**What biaxial strain in the (001) plane brings the density of Si2SnC3 (Cm) to a target value**

To find the biaxial strain in the (001) plane at which the density of Si2SnC3 (Cm) comes to 4.83 g/cm³ (within 0.01 g/cm³), I ran PBE calculations in the unnamed code. Keep in mind that calculations could only be done for -1.5, -0.75, 0, +0.75 and +1.5 %.

Starting at 0 %, the result is 4.73 g/cm³. The value so far is too low. Since stretching a crystal usually lowers its density, the next setting to try is -0.75 %, which gave 4.79 g/cm³. A straight line through the last two runs reaches the target at about -1.25 %. The nearest available setting is -1.5 %, which gives 4.85 g/cm³. The search ends without a match. Results for -1.5 % and -0.75 % bracket 4.83 g/cm³, yet both miss the tolerance. Of the two, -1.5 % is closer (4.85 g/cm³). A linear estimate puts the target at about -1.25 %.